## Finding the share of O replaced by S that gives Zr2HfTiO8 (C222) the formation energy we want

For Zr2HfTiO8 (C222), we look for the share of O replaced by S that brings the formation energy to -1.3802 eV/atom, within 0.1000 eV/atom. Each run uses PBEsol in Quantum ESPRESSO 7.5. Here the calculations cover 0, 12.5, 50, 75 and 100 % and no other settings.

We start at 0 % and get -3.4267 eV/atom. Starting at an end of the range, we get a value that is too low. That leaves one direction to search in. 12.5 % comes next and gives -3.0358 eV/atom. Fitting a straight line to the last two results, we land at roughly 65 %. The closest setting is 75 %, and there we get -1.7125 eV/atom. We take a linear estimate through the last two runs: about 91 %. The nearest available setting, 100 %, gives -1.4140 eV/atom. That falls inside the tolerance around the target, and we are done after four runs.